**Setting the density of MgSn3O4 (Amm2) by share of Sn replaced by Ge**

We need the share of Sn replaced by Ge that brings the density of MgSn3O4 (Amm2) to 4.4 g/cm³, within 0.1 g/cm³. Runs are made with rVV10 in VASP. The calculations cover 0, 33.3, 66.7 and 100 %. No other settings are available.

At 0 %, the first calculation gives 5.0 g/cm³. The first run used a setting at the end of the range. Its result was too high. Only settings on one side remain. The next run uses 66.7 %. It gives 4.4 g/cm³. That meets the target of 4.4 g/cm³ within the tolerance. No further runs are needed.